### Finding a crystal with a set transverse speed of sound among crystals that contain palladium

Goal: find among 11 crystals that contain palladium a crystal whose transverse speed of sound is 2.407 km/s, within 0.040 km/s. Each candidate was calculated separately with MEAM in LAMMPS 22 Jul 2025. From earlier calculations we had the following values of mean nearest-neighbour distance for the candidates.

\begin{tabular}{lrr}
\hline
candidate & structure & mean nearest-neighbour distance (Å) \\
\hline
Ni5Pd2 & C2/m & 2.5677 \\
Co5Pd3 & Pm & 2.5307 \\
V4Pd5 & I4/mmm & 2.7014 \\
NiPd & C2/m & 2.5867 \\
Cu2Pd5 & C2/m & 2.5700 \\
Ni2Pd & CdI2 type & 2.5460 \\
NiPd5 & P-3m1 & 2.6785 \\
Co5Pd3 & C2/m & 2.5759 \\
Co5Pd3 & P-6m2 & 2.5336 \\
Ni3Pd & Pmmm & 2.5128 \\
Co5Pd & P4/mmm & 2.5132 \\
\hline
\end{tabular}

Earlier results had shown that, for crystals that contain palladium, the mean nearest-neighbour distance and transverse speed of sound mostly move in opposite directions, a larger mean nearest-neighbour distance going with a lower transverse speed of sound. This informed the choice. The first candidate was Co5Pd3 (P-6m2), and its transverse speed of sound came out as 2.720 km/s. Since the result was too high, we chose Co5Pd3 (C2/m), with a larger mean nearest-neighbour distance (2.5759 Å). Its result was 3.231 km/s. Co5Pd3 (C2/m) did not follow the rule of thumb: its result lay further from the target. The mean nearest-neighbour distance was not all that mattered, so we kept going. Since the result was too high, we chose V4Pd5, with a larger mean nearest-neighbour distance (2.7014 Å). Its result was 2.420 km/s. So this was the crystal in question, found after three runs.